Among 12 crystals that contain aluminium, one with a minimum direct gap of 2.9 eV within 0.1 eV is sought. AM05 calculations in SIESTA treat one candidate at a time. For each candidate, the volume per atom is known from earlier calculations:

| candidate | structure | volume per atom (Å³) |
|---|---|---|
| Na2AlGaS4 | I-4 | 22.9 |
| Al2GaAsP2 | Cm | 21.5 |
| Al5AuS8 | F-43m | 18.5 |
| Al3Sb2As | I-4m2 | 27.4 |
| GaAlN2 | P-4m2 | 11.0 |
| Al2O3 | C2/m | 9.5 |
| Al2GaInSb4 | P-4m2 | 30.9 |
| AlIn2P3 | Imm2 | 23.9 |
| Al4GaP5 | I-4m2 | 20.6 |
| Al3GaP4 | Cm | 20.7 |
| Al3InP4 | Amm2 | 21.9 |
| Al4As3P | Pmm2 | 22.5 |

The candidates are crystals that contain aluminium. Earlier results for crystals that contain aluminium indicate that a larger volume per atom mostly comes with a smaller minimum direct gap, and this guides which candidate is tried. Starting with Al3InP4, the calculated minimum direct gap is 1.4 eV. The next candidate, GaAlN2, has a smaller volume per atom of 11.0 Å³ and gives 2.9 eV. This matches the target of 2.9 eV within the tolerance, so the crystal is the one looked for.